The aim is to find which of 10 crystals of space group Cm has an effective hole mass of 0.324 mₑ within 0.050 mₑ. Calculations with LDA in GPAW 26.7.0 treat the candidates one after the other.

The table below gives the band gap of every candidate from earlier calculations.

```
candidate	band gap (eV)
Mg2Zn3O5	1.62
Mg6SbAs3	0.59
Al3GaSbAs3	0.86
HfTi2Pb3O9	1.98
ZrTi2GeO8	2.55
TiZnTeO6	1.58
Zn3CdO4	0.31
GaInSe3	0.34
ZnCd3Se4	0.47
Cs2Cd2Sb2SeS5	1.09
```

In earlier results for crystals of space group Cm, crystals with a larger band gap mostly show a larger effective hole mass. The search relies on this trend.

The search begins with ZrTi2GeO8, which yields 2.296 mₑ. This is too high, so we turn to a crystal with a smaller band gap: GaInSe3, with a band gap of 0.34 eV, gives 0.644 mₑ. The value exceeds the target. We therefore choose Zn3CdO4, whose band gap is smaller at 0.31 eV, and obtain 0.236 mₑ. The search does not yield a crystal. By the guiding rule and the computed results, a suitable crystal has a band gap above 0.31 eV and below 0.34 eV. None of the candidates left untried meets this condition. The nearest value among the results belongs to Zn3CdO4 and amounts to 0.236 mₑ.